# Finding the biaxial strain in the (010) plane that gives Sn4Se5S3 (Cm) a chosen mean nearest-neighbour distance

The aim is to find the biaxial strain in the (010) plane at which Sn4Se5S3 (Cm) has a mean nearest-neighbour distance of 2.652 Å, within 0.001 Å. Method: r2SCAN in VASP. Calculations can be done at -2, -1, 0, +1 and +2 % and at no other setting.

The first run, at −2 %, gives 2.623 Å. −1 % comes next, because stretching a crystal usually moves its atoms apart and the value so far is too low. It gives 2.633 Å. A straight line through the last two runs reaches the target at about +0.9 %. The nearest available setting is +1 %, which gives 2.647 Å. By a straight line through the last two points, the target lies at about +1.7 %. +2 % is the nearest setting and gives 2.652 Å. This is within the tolerance of the target, so the search ends.

Below are the runs in sequence, as described above.

```
strain (%)	mean nearest-neighbour distance (Å)
-2	2.623
-1	2.633
1	2.647
2	2.652
```